Finding the pressure that gives Rh (fcc) a chosen mean nearest-neighbour distance

Aim of this experiment: find the pressure that brings the mean nearest-neighbour distance of Rh (fcc) to 2.686 Å (tolerance 0.002 Å). Method: GFN1-xTB, as implemented in tblite. No settings other than 0, 2, 4, 6 and 8 GPa can be used for a run.

Run 1 is made at 0 GPa. Result: 2.721 Å. Known from physics: pressure usually brings the atoms closer together. With the current value too high, the search moves to 2 GPa and obtains 2.712 Å.

The last two runs, joined by a straight line, point to roughly 7.8 GPa. At 8 GPa, the nearest setting available, the result is 2.687 Å. This lies within the tolerance around the target of 2.686 Å, so the search ends after three runs.

The table that follows records each run in turn, in the order of execution.

```
pressure (GPa)  mean nearest-neighbour distance (Å)
0                                             2.721
2                                             2.712
8                                             2.687
```